At which pressure does the heat capacity at 300 K of ZnO (wurtzite) reach 19.62 J/(K·mol of atoms), within 0.05 J/(K·mol of atoms)? We answer this with PET-OMAD-S calculations in UPET 0.3.1. The choice of settings is limited to 0, 4, 8 and 12 GPa.

The first run, at 0 GPa, gives 20.28 J/(K·mol of atoms).

The first result, taken at an end of the range, was too high. This leaves only one direction open. Running with 8 GPa gives 19.63 J/(K·mol of atoms). This meets the target of 19.62 J/(K·mol of atoms) within the tolerance, and the search stops.